We want the pressure at which Y2Hf2O7 (Fd-3m) has a minimum direct gap of 2.93 eV. A tolerance of 0.01 eV is allowed. The runs use PBEsol in VASP. Only 0, 4, 8 and 16 GPa can be used as settings.

Starting at 8 GPa gives 3.04 eV. The result lies above the target. To see which way to move, we run at 16 GPa. The value there is 2.93 eV. At 16 GPa we get 2.93 eV. This is within the tolerance, so the search ends here after two runs.